# Candidate selection for a required electron affinity among films with (11-20) faces

Which of 12 films with (11-20) faces has an electron affinity of 3.57 eV, within 0.10 eV? Candidates are calculated one by one, using r2SCAN in GPAW. Earlier calculations give the following values of mean nearest-neighbour distance for the candidates.

```
candidate        crystal structure    film  mean nearest-neighbour distance (Å)
GeC5(11-20)                   P3m1   5.5 Å                                1.487
HfSiC2(11-20)                 P3m1  10.1 Å                                1.912
B3AsP2(11-20)                 P3m1   6.5 Å                                1.935
AlGaSbAs(11-20)               P3m1   4.2 Å                                2.449
GaAlAs2(11-20)                P3m1  12.0 Å                                2.433
GaInAs2(11-20)                 R3m   6.2 Å                                2.493
SrGe2(11-20)             CdI2 type   4.1 Å                                2.729
Al2SbP(11-20)                  R3m   8.3 Å                                2.421
InP(11-20)                wurtzite   4.1 Å                                2.484
BaS(11-20)               NiAs type  10.9 Å                                3.106
YTlS2(11-20)                  R-3m   5.9 Å                                2.772
AlGa2As3(11-20)               P3m1  10.0 Å                                2.441
```

For films with (11-20) faces, previous results indicate that the electron affinity is mostly smaller where the mean nearest-neighbour distance is larger. The choice of the next candidate follows this trend.

Al2SbP(11-20) was calculated first and gives 4.14 eV. Being too high, this points towards a larger mean nearest-neighbour distance. The candidate SrGe2(11-20), with a mean nearest-neighbour distance of 2.729 Å, gives 3.60 eV. That identifies the crystal sought. The search is complete after two runs.